**Tuning the minimum direct gap of LiInSe2 (Pna2_1) through the thickness of a film with (010) faces**

Which thickness of a film with (010) faces puts the minimum direct gap of LiInSe2 (Pna2_1) at 3.42 eV, allowing 0.03 eV either way? Runs with PBE0@PBE in GPAW 26.7.0 provide the answer. Before these calculations, the structures had already been relaxed with PBE. Runs were possible at a fixed set of values, namely 4.3, 8.6, 12.8 and 17.1 Å.

The search begins at 17.1 Å, which gives 3.26 eV. Starting at one end of the range gave a value below the target. The search can now only go in one direction. It continues with 8.6 Å. The result there is 3.42 eV. This meets the target closely enough, and the search ends.